An electron affinity of 6.02 eV, within 0.20 eV, is sought among 10 films with (001) faces. For this purpose, the candidates are calculated individually with Quantum ESPRESSO at the PBEsol level.

The candidates are listed below together with their band gap, taken from earlier calculations.

```
candidate     crystal structure    film  band gap (eV)
La2O3(001)                P-3m1  12.1 Å           4.02
GeO2(001)              P4_12_12  10.8 Å           2.14
AgCl(001)             rock salt  16.3 Å           0.84
SrZrO3(001)                Pnma   5.8 Å           3.42
BaWO4(001)               I4_1/a   9.4 Å           4.59
KF(001)               rock salt  21.2 Å           5.32
Mg2ZnO3(001)               C2/m  11.3 Å           1.99
MgTa2O6(001)           P4_2/mnm   4.6 Å           1.60
PbO2(001)                rutile   5.1 Å           0.20
KSbO2(001)                 C2/c   9.2 Å           1.94
```

Candidates were chosen with reference to earlier results for films with (001) faces, which show that a larger band gap mostly goes with a smaller electron affinity.

A first calculation is performed for KF(001) and yields an electron affinity of 0.74 eV. Since the value is too low, the search moves to a smaller band gap. For AgCl(001), with 0.84 eV, 4.53 eV is obtained. A crystal with a smaller band gap is required because the result lies below the target. PbO2(001), with a band gap of 0.20 eV, is calculated next and gives 6.13 eV. This crystal is thus the one sought, and no further candidates were calculated. In total, three runs were made.